Target: a lattice parameter c of 17.682 Å for CoPtO2 (R-3m), within 0.008 Å. The setting varied is pressure, and each run is carried out with r2SCAN in VASP. The workflow supports runs at the following settings only: 0, 5, 10 and 15 GPa.

At 0 GPa, the initial run yields 17.846 Å.

Because pressure usually shortens the lattice parameters and the current value is too high, the workflow selects 5 GPa as the next setting. It returns 17.786 Å.

Drawing a straight line through the two most recent points suggests about 13.7 GPa. The closest setting that can be used is 15 GPa, yielding 17.682 Å.

This lies within the tolerance, so the search ends.

The table below lists every run described above, in the order in which it was carried out.

```
pressure (GPa)   c (Å)
0               17.846
5               17.786
15              17.682
```